**Mean nearest-neighbour distance of AlGaIn2Sb4 (P3m1) as a function of biaxial strain in the (11-20) plane**

The mean nearest-neighbour distance of AlGaIn2Sb4 (P3m1) was to be brought to 2.7320 Å, within 0.0030 Å, by choice of the biaxial strain in the (11-20) plane. The runs used SevenNet-0 in SevenNet 0.13.0. Runs were possible only at the following settings: -3.6, -2.4, -1.2 and 0 %.

A first run at 0 % gave 2.7560 Å. The result up to this point was too high, and stretching a crystal usually moves its atoms apart. The search therefore went on with −1.2 %, which gave 2.7407 Å. A straight line through the last two runs reached the target at about −1.9 %. The nearest setting available, −2.4 %, gave 2.7269 Å. Between the neighbouring settings −2.4 % and −1.2 % the result passed through 2.7320 Å, but no available setting came within the tolerance. The closest result, 2.7269 Å, came from −2.4 %. A linear estimate put the crossing at about −2.0 %.